We look for an elastic constant C11 of 76 GPa, within 6 GPa, among 14 crystals that contain cadmium. The elastic constant C11 is calculated with SevenNet-0 in SevenNet, one candidate at a time. From earlier calculations, each candidate has a known formation energy. The table collects them.

```json
[
  {"candidate": "CsCdI3", "structure": "cubic perovskite", "formation energy (eV/atom)": -1.09},
  {"candidate": "Cd7HgTe2S6", "structure": "P3m1", "formation energy (eV/atom)": -0.51},
  {"candidate": "MgCdNF", "structure": "P3m1", "formation energy (eV/atom)": -0.96},
  {"candidate": "RbCdF3", "structure": "cubic perovskite", "formation energy (eV/atom)": -2.44},
  {"candidate": "Zn2Ga2CdO6", "structure": "R3m", "formation energy (eV/atom)": -1.52},
  {"candidate": "MgZnCdO3", "structure": "P3m1", "formation energy (eV/atom)": -1.67},
  {"candidate": "Al3GaCd4As4S4", "structure": "R3m", "formation energy (eV/atom)": -0.57},
  {"candidate": "Zn4CdO5", "structure": "I-4m2", "formation energy (eV/atom)": -1.37},
  {"candidate": "CdSnF4", "structure": "R-3m", "formation energy (eV/atom)": -2.18},
  {"candidate": "KCdF3", "structure": "cubic perovskite", "formation energy (eV/atom)": -2.42},
  {"candidate": "Mg2Zn3Cd3O8", "structure": "P3m1", "formation energy (eV/atom)": -1.57},
  {"candidate": "CdPbSe2", "structure": "P4/mmm", "formation energy (eV/atom)": -0.49},
  {"candidate": "ZrHfCd2O6", "structure": "P4/mmm", "formation energy (eV/atom)": -2.18},
  {"candidate": "ZnGa4CdO8", "structure": "F-43m", "formation energy (eV/atom)": -1.73}
]
```

We can lean on earlier results for crystals that contain cadmium. In those, crystals with a higher formation energy mostly had a lower elastic constant C11. The choice follows this trend.

We start with MgZnCdO3. The result is 238 GPa. This is too high, so we go to a crystal with a higher formation energy. That is CdPbSe2, with −0.49 eV/atom. Its result is 82 GPa. So the search ends here, after two runs. This is the crystal we wanted.